At which strain along [100] under uniaxial stress does the maximum atomic spin moment of Ba3Ti2TaO9 (P4/mmm) come to 0.179 μB? The tolerance is 0.003 μB. Runs are done with revPBE in SIESTA 5.4.2. Relaxation of the structures preceded these runs and used PBE. Calculations can be done for -4.5, -3, -1.5 and 0 % and for no other settings.

Starting point: 0 %. Result: 0.188 μB. An extreme setting was used for the first run. The value it gave was too high. The search can only move one way from there. -3 % came next. It gave 0.126 μB. The target lies between the results at -3 % and 0 %. The next run is at -1.5 %, between the two. It gives 0.171 μB. -1.5 % and 0 % are adjacent settings. Their results bracket the target of 0.179 μB. Neither lies within the tolerance. The nearer one is -1.5 %, giving 0.171 μB. The target would be reached at about -0.8 % on a straight line between them.

All runs are listed below in the order they were made.

```
strain (%)  max. spin moment of an atom (μB)
0                                      0.188
-3                                     0.126
-1.5                                   0.171
```